Among 12 crystals that contain platinum, one with a maximum zone-centre phonon frequency without LO shift of 219.07 cm⁻¹, within 6.00 cm⁻¹, is to be found. Candidates are calculated one at a time with rev-vdW-DF2 in CP2K. The candidates and their mean nearest-neighbour distance, taken from earlier calculations:

```
candidate	mean nearest-neighbour distance (Å)
Pt2SnS6 (P-31m)	2.4331
ZnPt3 (Cu3Au type)	2.7685
PtSnSe3S (C2/m)	2.5331
PdPtSi (half-Heusler)	2.4773
PtSnSe2S2 (P2/m)	2.4996
Pt2SnS6 (P-3m1)	2.4768
GaPt2Bi (Pmmn)	2.6391
PtMoS4 (P2/m)	2.4190
PtSnS4 (P2/m)	2.4511
TiPtSe2S2 (P2/m)	2.4705
HfPtSe2S2 (P2/m)	2.5015
TaPt2 (I4/mmm)	2.7460
```

Among crystals that contain platinum, a larger mean nearest-neighbour distance has mostly gone with a lower maximum zone-centre phonon frequency without LO shift in earlier results. The choice is guided by this.

PtMoS4 is calculated first. Its maximum zone-centre phonon frequency without LO shift comes out as 349.50 cm⁻¹.

The value lies above the target. A larger mean nearest-neighbour distance is therefore sought, and GaPt2Bi, at 2.6391 Å, gives 220.26 cm⁻¹.

This crystal matches the target, so the search is stopped. Total: two runs.